Calculations with LDA in GPAW are used to find the pressure at which the band gap of LiGe2BiO6 (P4/mmm) comes to 0.686 eV, within 0.040 eV. All structures used here had first been relaxed with PBE. Only the settings 0, 3, 6, 9 and 12 GPa are available for runs.

The search starts at 0 GPa, with a result of 0.305 eV. A result below the target from the first run, made at an extreme setting, leaves only one side of the range to explore. The search therefore moves to 3 GPa, where the value is 0.501 eV. The last two results, joined by a straight line, reach the target at about 5.8 GPa. A run at 6 GPa, the nearest setting, gives 0.690 eV. The result lies within the tolerance, and the search stops here.

For reference, all of these runs are collected in the following table in the order they were carried out.

```
pressure (GPa)  band gap (eV)
0                       0.305
3                       0.501
6                       0.690
```